Biaxial strain in the (11-20) plane required for a target volume per atom in HfZn2SnO6 (R3)

The target is a volume per atom of 12.082 Å³ for HfZn2SnO6 (R3), within 0.020 Å³, and the setting to be found is the biaxial strain in the (11-20) plane. All runs use PBE in SIESTA. Calculations can be run only at the following settings: -0.8, 0, +0.8 and +1.6 %.

At -0.8 %, the first calculation gives 11.764 Å³. With the result too low, the choice of the next setting follows from the fact that stretching a crystal usually gives it more volume. Running 0 % gives 11.871 Å³.

Drawing a straight line through the last two results gives about +1.58 % for the target. The closest setting that can be run is +1.6 %. It gives 12.084 Å³. This is within the tolerance, so the search ends here after three runs.